Matching a wanted minimum direct gap within crystals of space group R-3m

Which of 8 crystals of space group R-3m has a minimum direct gap of 1.19 eV, within 0.07 eV? Candidates are calculated one at a time, using PBEsol+D3(BJ) in GPAW. These calculations start from structures relaxed with r2SCAN.

Below, each candidate appears with its known mean atomic mass.

```
candidate  mean atomic mass (u)
GaP                        50.3
MgZnO2                     30.4
Cs2O                       93.9
AlAgS2                     49.7
AlAgSe2                    73.2
NaN3                       16.3
AlAgO2                     41.7
Mg6Sb3As                   58.6
```

Earlier results for crystals of space group R-3m show a trend. Those with a higher mean atomic mass mostly have a smaller minimum direct gap. This guides the choice.

Candidate one is Mg6Sb3As. Result: 0.22 eV. That is too low. The next candidate has a lower mean atomic mass: AlAgO2, at 41.7 u. It gives 2.78 eV. A straight line through the last two results points to a mean atomic mass of roughly 52.2 u. Among those left, GaP is nearest with 50.3 u. Its result is 1.18 eV. This crystal meets the target of 1.19 eV. The search stops.